Calculations with r2SCAN in the unnamed code, one candidate at a time, look for a mean nearest-neighbour distance of 2.4033 Å within 0.0200 Å among 12 crystals that contain iron.

Known mean atomic mass of each candidate:

| candidate | mean atomic mass (u) |
|---|---|
| Ta2FeRuPb4O12 (I4/mmm) | 77 |
| FePd (P4/mmm) | 81 |
| Ta4Fe2IrOs (R-3m) | 152 |
| BaYFe2O5 (P4/mmm) | 46 |
| VFeSb (half-Heusler) | 76 |
| MnFeCoNi (P4mm) | 57 |
| FeGe (P2_13) | 64 |
| KTi2FeO6 (P4/mmm) | 29 |
| FeCoSi (P-3m1) | 48 |
| FeCu2GeSe4 (I-42m) | 71 |
| FeSi2 (P4/mmm) | 37 |
| FeNiH4 (Cmmm) | 20 |

Among crystals that contain iron, those with a higher mean atomic mass have mostly had a larger mean nearest-neighbour distance in earlier results, which guides the search. For FePd, the first candidate, mean nearest-neighbour distance is 2.6752 Å. The result is too high, which points to a lower mean atomic mass. The next candidate is therefore FeCoSi, with a mean atomic mass of 48 u, and it gives 2.3903 Å. Close enough to 2.4033 Å, so this is the crystal sought.